Runs with PBEsol+D3 in SIESTA search for the strain along [0001] under uniaxial stress that brings the transverse strain of AlIn6Sb7 (R3m) to 0.517 %, within 0.050 %. At -2, -1, +1 and +2 % a run is possible, and at no other setting.

At +2 %, the first result is -0.465 %. So far the result is too low, and a crystal that is stretched in one direction usually shrinks across it. That points to -1 %, which gives 0.243 %. A straight line through the last two runs reaches the target near -2.2 %. The nearest available setting is -2 %, which gives 0.507 %. That is within the tolerance of the target, so the search ends.